Here is how I looked for the volume per atom that brings the pressure of Pb (bcc) to 6.3 GPa, within 0.4 GPa. All runs used revPBE in the unnamed plane-wave code. Only 28.895, 30.21, 31.034, 31.524, 32.837, 34.151 and 35.464 Å³ are available as settings for these runs.

Starting at 30.21 Å³, the calculation gave 3.7 GPa.

With the current value too low, and given that a smaller volume means a higher pressure, the sensible next step was 28.895 Å³. It produced 6.2 GPa. Since that falls inside the tolerance, no further runs were needed. In total it took two runs.